**Search for a given formation energy among crystals that contain platinum**

For 13 crystals that contain platinum, the formation energy is calculated successively with PBE+U in VASP until one is found with a value of -0.88 eV/atom, within 0.05 eV/atom.

The table below gives the mean atomic mass, known in advance, for every candidate.

| candidate | structure | mean atomic mass (u) |
|---|---|---|
| Gd3Pd2Pt5As4 | C2/m | 140.0 |
| MgMnPtO4 | Imma | 48.3 |
| GdPt2Sn2 | P4/nmm | 157.0 |
| CrCuPtF6 | P-31c | 47.2 |
| Eu6Al4Pt13 | Im-3m | 154.6 |
| LiCrPtF6 | P-31c | 40.9 |
| CrPtO3 | R-3 | 59.0 |
| Eu2Ni6PtP4 | Pmn2_1 | 75.0 |
| Na3MnPtO4 | Cmcm | 42.6 |
| MnPdPt2O6 | Cmmm | 64.8 |
| Eu2Ni4PtB3 | P4/mbm | 76.6 |
| NiPdPt2O6 | Cmmm | 65.1 |
| EuPt2Ge | Pnma | 153.7 |

The choice of candidates rests on earlier findings for crystals that contain platinum, according to which their mean atomic masses and formation energies mostly increase together.

The initial candidate, EuPt2Ge, gives a value of -0.78 eV/atom. This result is too high, so a crystal with a lower mean atomic mass is taken next: Gd3Pd2Pt5As4, whose mean atomic mass is 140.0 u. It gives -0.88 eV/atom. The value lies within the tolerance of the target, and the crystal sought has been identified after two runs.